Exercise: which of 10 films that contain bromine has an ionisation energy of 6.43 eV, within 0.05 eV? The ionisation energy is calculated with PBEsol in VASP 6.6.1, one candidate at a time. Start with what is known. Earlier calculations give the following band gaps for the candidates.

```
candidate          crystal structure                     film  band gap (eV)
K2BrCl(11-20)                   R-3m                    9.0 Å          4.108
CsSrBr3(100)                    Pnma                   12.6 Å          4.104
Ca2Si2As3Br3(010)                 Cm                    6.2 Å          1.368
Ag2IBr(11-20)                    R3m                    8.9 Å          1.702
Na3BrCl2(110)                 I4/mmm                    8.6 Å          4.667
LiBr(001)                          –  14 Å, Li at the surface          4.919
AlAuAsBr(010)                     Cc                   18.2 Å          1.645
Na5Br2Cl3(100)                  C2/m                    9.1 Å          4.380
CuBr(110)                zinc blende                    7.9 Å          1.151
Cd3Br4F2(100)                 I4/mmm                    4.0 Å          1.669
```

For films that contain bromine, earlier results link the two properties: a larger band gap mostly comes with a higher ionisation energy. This tells us which candidate to try.

For CuBr(110), the first candidate, we get 5.35 eV. The value is below the target. The next candidate should have a larger band gap. We take K2BrCl(11-20), whose band gap is 4.108 eV. The result is 5.69 eV. The value falls short of the target. Next is LiBr(001), with a larger band gap, namely 4.919 eV. The calculation gives 6.57 eV. A straight line through the last two results puts the target at a band gap of about 4.790 eV. Of the crystals left, Na3BrCl2(110) comes nearest, with 4.667 eV. It gives 6.52 eV. This is too high. So we pick a crystal with a smaller band gap: Na5Br2Cl3(100), with 4.380 eV. It gives 6.42 eV. The search ends here, since this crystal is the one we looked for.